**Finding the biaxial strain in the (001) plane for a target volume per atom in Fe14CoNi (Cmmm)**

At which biaxial strain in the (001) plane does the volume per atom of Fe14CoNi (Cmmm) come to 10.797 Å³, within 0.020 Å³? This is answered with calculations in VASP, using PBEsol. Calculations are available only at -1, 0, +1 and +2 %.

The first run is at 0 %. It gives 10.953 Å³.
At this point the value is too high. The relevant fact is that stretching a crystal usually gives it more volume. This points to -1 % as the next setting. The run gives 10.808 Å³.
That meets the target of 10.797 Å³. No further runs are needed.